Goal for Ca2FeClO3 (single layer): find the biaxial strain in its plane that gives a work function of 4.538 eV, to within 0.010 eV. Runs are done in VASP at the r2SCAN level. Structures used here were first relaxed at the PBE level. Calculations are limited to -2, -1, 0, +1 and +2 %.

Beginning with -2 %, the value comes out at 4.485 eV.

Too low on the first run, which already used an extreme setting. The remaining choices all lie on one side. Trying 0 %: 4.543 eV.

Close enough to 4.538 eV. Stopped after two runs.